Search of crystals of three elements for a specified value of bulk modulus

From a set of 8 crystals of three elements, a crystal with a bulk modulus of 49 GPa is sought, with a tolerance of 5 GPa. The bulk modulus is computed for one candidate at a time using r2SCAN in VASP.

Values of the formation energy from earlier calculations are available for each candidate and are shown in the table below.

| candidate | structure | formation energy (eV/atom) |
|---|---|---|
| Al2SbAs | R3m | -0.40 |
| Ga3P2N | P3m1 | -0.33 |
| Sc5InN6 | P4/mmm | -1.82 |
| AlIn4Sb5 | I-4m2 | -0.23 |
| ZrSiS4 | I4_1/amd | -1.19 |
| MgGeAs2 | I-42d | -0.37 |
| Sc3AlO | Pm-3m | -1.59 |
| NaSbO3 | cubic perovskite | -1.72 |

For crystals of three elements, previous results indicate that the bulk modulus is mostly lower where the formation energy is higher. The next candidate is chosen on this basis.

The first calculation is carried out for ZrSiS4 and yields a bulk modulus of 88 GPa. This is too high, so a crystal with a higher formation energy is chosen next: Al2SbAs, with a formation energy of -0.40 eV/atom. It gives 64 GPa. The target has been exceeded, which calls for a higher formation energy. The next candidate is AlIn4Sb5, with -0.23 eV/atom, and the result is 46 GPa. This crystal meets the criterion, and no further candidates need to be examined.